How the strain along [0001] under uniaxial stress controls the volume per atom of MgHgS2 (P3m1)

The target is a volume per atom of 24.88 Å³ for MgHgS2 (P3m1), with a tolerance of 0.02 Å³. The setting to be varied is the strain along [0001] under uniaxial stress. All runs use SevenNet-l3i5 in SevenNet. Runs are possible at -2, -1, 0, +1 and +2 %, and at no other setting.

A first calculation at -1 % yields 24.98 Å³. The current value is too high. We recall that stretching a crystal usually gives it more volume. This points to -2 % as the next setting, and the calculation gives 24.88 Å³. That value falls within the tolerance, and the search stops here.